Runs with PET-OMAD-S in UPET 0.3.1 are used to find the pressure at which W (bcc) reaches a longitudinal speed of sound of 4.87 km/s. A deviation of up to 0.01 km/s is accepted. Calculations can be done for 0, 2, 4 and 8 GPa and for no other setting.

At 0 GPa, the first run yields 4.83 km/s. The first run sat at the edge of the available settings. Its value came out too low. All remaining candidates lie on one side, and 4 GPa is next. It yields 4.92 km/s. The last two runs, joined by a straight line, hit the target near 1.8 GPa. The closest available setting is 2 GPa, which gives 4.87 km/s. This is close enough to the target of 4.87 km/s. The search is complete.